Search for the pressure that brings the lattice parameter a of ReMoTe4 (P-6m2) to 3.527 Å, within 0.007 Å, using rVV10 calculations in the unnamed code. Calculations are limited to the settings 0, 1.5, 3 and 6 GPa.

Run 1, at 0 GPa, gives 3.662 Å.

The result is too high, and pressure usually shortens the lattice parameters. Moved to 1.5 GPa accordingly, which gives 3.627 Å.

A straight line through the last two runs reaches the target at about 5.8 GPa. Nearest available setting is 6 GPa, which gives 3.527 Å.

Inside the tolerance, so search finished. Total: three runs.